Which of these 8 crystals of space group P4/mmm that contain oxygen has a density of 5.957 g/cm³, within 0.090 g/cm³? The density is calculated with r2SCAN in the unnamed code, one candidate at a time.

For each candidate, the mean atomic mass is already available:

| candidate | mean atomic mass (u) |
|---|---|
| Sr3MgO4 | 43.90 |
| TiSnPb2O6 | 67.70 |
| SrZr2PbO6 | 57.33 |
| LiLaTi2O6 | 33.76 |
| LuYSc2O6 | 44.98 |
| YCd4AsO4 | 67.75 |
| SrLuFe2O5 | 50.47 |
| K2TaBiO6 | 56.41 |

In earlier results for crystals of space group P4/mmm that contain oxygen, the ones with a higher mean atomic mass have mostly had a higher density too. We use this to pick the next candidate. The search begins with K2TaBiO6, at 6.907 g/cm³. Too high. We move to a lower mean atomic mass and try SrLuFe2O5 (50.47 u), which gives 6.971 g/cm³. SrLuFe2O5 didn't behave as the rule of thumb suggests, and the result drifted from the target. Other factors besides the mean atomic mass matter here, and we keep going. Since that is too high, we pick Sr3MgO4, whose mean atomic mass is lower at 43.90 u. Its result is 4.668 g/cm³. The last two results, joined by a straight line, point to a mean atomic mass near 47.58 u. Of the remaining crystals, LuYSc2O6 fits best (44.98 u). Its result is 5.945 g/cm³. LuYSc2O6 meets the target with 5.945 g/cm³, after four runs.